We search 12 crystals of space group P-3m1 for one whose Fermi velocity equals 7.4 ×10⁵ m/s within 0.2 ×10⁵ m/s. Each candidate requires a calculation with PBEsol, carried out in VASP. The calculations use structures that had previously been relaxed with PBE. The mean atomic mass is already known for each candidate and is listed below.

```
candidate  mean atomic mass (u)
NiPdBi2                   145.8
CoNiAs2                    66.9
Ti2CN                      30.4
AuPtSn2                   157.4
CrNiTe2                    91.5
Mo2C                       68.0
TiCrSe2                    64.5
TaW2                      182.9
TiAl                       37.4
TaWN2                      98.2
VWN2                       65.7
TiCrO2                     33.0
```

The choice is guided by earlier results for crystals of space group P-3m1, which show that those with a higher mean atomic mass mostly have a higher Fermi velocity.

We begin with TiAl, which gives 3.6 ×10⁵ m/s.

Too low. We move to a higher mean atomic mass and take NiPdBi2, whose mean atomic mass is 145.8 u. The result is 6.4 ×10⁵ m/s.

The result falls short of the target. The next candidate therefore has a higher mean atomic mass: TaW2 (182.9 u), which gives 7.2 ×10⁵ m/s.

With this value the target of 7.4 ×10⁵ m/s is met within the tolerance, and this crystal is taken as the one sought.